To find a crystal among 10 crystals that contain magnesium with a band gap of 2.27 eV, within 0.20 eV, the candidates were calculated one by one with PBE, using Quantum ESPRESSO. Before the search, the mean nearest-neighbour distance of every candidate was available from earlier work, and these values were tabulated as follows.

<table>
<tr><th>candidate</th><th>structure</th><th>mean nearest-neighbour distance (Å)</th></tr>
<tr><td>BaMg2P2</td><td>P-3m1</td><td>2.7701</td></tr>
<tr><td>Y2MgGeS6</td><td>P-6m2</td><td>2.5271</td></tr>
<tr><td>Mg2ZnAg3</td><td>R-3m</td><td>2.7670</td></tr>
<tr><td>MgTi2O5</td><td>Cmcm</td><td>1.8988</td></tr>
<tr><td>MgAl2Se4</td><td>spinel</td><td>2.5744</td></tr>
<tr><td>MgSnSe2</td><td>R-3m</td><td>2.8573</td></tr>
<tr><td>MgH4Cl2O2</td><td>C2/m</td><td>1.3722</td></tr>
<tr><td>MgCdAg2</td><td>Heusler</td><td>2.9061</td></tr>
<tr><td>MgBeO2</td><td>Cm</td><td>1.7477</td></tr>
<tr><td>MgNb2O6</td><td>P4_2/mnm</td><td>2.0016</td></tr>
</table>

Earlier results for crystals that contain magnesium showed that those with a larger mean nearest-neighbour distance mostly had a smaller band gap, and this guided the choice of candidates.

First, MgCdAg2 was calculated, with a result of 0.00 eV. This was too low, so a crystal with a smaller mean nearest-neighbour distance was tried next: MgNb2O6, with a mean nearest-neighbour distance of 2.0016 Å. It gave 2.18 eV. The search therefore ended with this crystal, which came within the tolerance of the target.